### Protocol: selecting one of the crystals of space group P6/mmm by its density

I want to find, among 12 crystals of space group P6/mmm, one with a density of 2.9 g/cm³, within 0.4 g/cm³. I compute the candidates one after another with PBE in the unnamed code. I use the known mean atomic mass of each candidate, given in this table:

| candidate | mean atomic mass (u) |
|---|---|
| Hf4C3 | 107 |
| InO | 65 |
| Ta2Ag | 157 |
| SiB5 | 14 |
| Zr3SeS2 | 69 |
| Ta2AlN2 | 83 |
| Li2YAl3 | 31 |
| HfB2 | 67 |
| Ca2Ge2N | 48 |
| Sc4Ta | 72 |
| TlPt | 200 |
| Co | 59 |

I guide the choice by a trend seen in earlier results for crystals of space group P6/mmm: those with a higher mean atomic mass mostly have a higher density. I start with Ta2Ag. Its density comes out as 14.1 g/cm³. Too high. The next candidate has a lower mean atomic mass: Li2YAl3 (31 u). The result is 2.3 g/cm³. A straight line through the last two results puts the target at a mean atomic mass of about 37 u. Among the remaining candidates, Ca2Ge2N comes nearest (48 u). It gives 2.9 g/cm³. The result is close enough to 2.9 g/cm³, so this crystal is my answer.